## A target work function among films that contain zinc

Search among 13 films that contain zinc for a work function of 4.136 eV, within 0.060 eV. Each candidate is calculated separately with PBEsol, using VASP.

Previous calculations provide the mean nearest-neighbour distance of all candidates. They are collected in the following table.

| candidate | crystal structure | film | mean nearest-neighbour distance (Å) |
|---|---|---|---|
| Zn2Ni3Sn2(001) | C2/m | 4.7 Å | 2.4326 |
| Rb2BaZn6Sn6(100) | – | 7 Å, Rb at the surface | 2.8771 |
| ZnPtAs2(11-20) | R3m | 8.0 Å | 2.4908 |
| LaZnNi(10-10) | P-62m | 18.5 Å | 2.6759 |
| Ti2Zn(001) | I4/mmm | 5.4 Å | 2.6873 |
| CaHfZnIr(110) | F-43m | 9.4 Å | 2.6980 |
| Mg2ZnCdO4(11-20) | R-3m | 4.6 Å | 2.0704 |
| YZnPt(110) | I4mm | 5.0 Å | 2.6381 |
| Zn2Al3(010) | Immm | 21.3 Å | 2.7626 |
| ZnCoTe2(10-10) | P-3m1 | 7.3 Å | 2.5805 |
| Ti2ZnPd(110) | P4/mmm | 6.8 Å | 2.6382 |
| Zn2Be5Al3B5(110) | – | 9 Å, Zn at the surface | 2.0847 |
| Zn2Ag3Au5(11-20) | – | 7 Å, Zn at the surface | 2.6714 |

In earlier results for films that contain zinc, the mean nearest-neighbour distance and the work function mostly move in opposite directions: a larger mean nearest-neighbour distance, a smaller work function. This trend guides the search among the candidates.

Zn2Ag3Au5(11-20) is calculated first and gives 4.511 eV. Since the value exceeds the target, we move to a larger mean nearest-neighbour distance and take Zn2Al3(010), whose mean nearest-neighbour distance is 2.7626 Å. The result is 4.109 eV. This is the crystal that was looked for. The search took two runs.